This search concerns YTaO4 (P2_1). We want the biaxial strain in the (010) plane at which its minimum direct gap is 3.32 eV, within 0.01 eV. All runs use PBE in VASP. You can run the calculation at -1, -0.5, 0, +0.5 and +1 %, but at no other setting.

At 0 %, the first run gives 3.36 eV. The value is too high. We do not yet know the direction. A second run at +1 % gives 3.41 eV. A linear estimate from the last two runs gives about -0.80 %. The nearest setting available is -1 %. There we get 3.29 eV. A straight line through the last two points crosses the target near -0.50 %. The closest setting we can run is -0.5 %. It gives 3.32 eV. The result is within the tolerance. The search is done.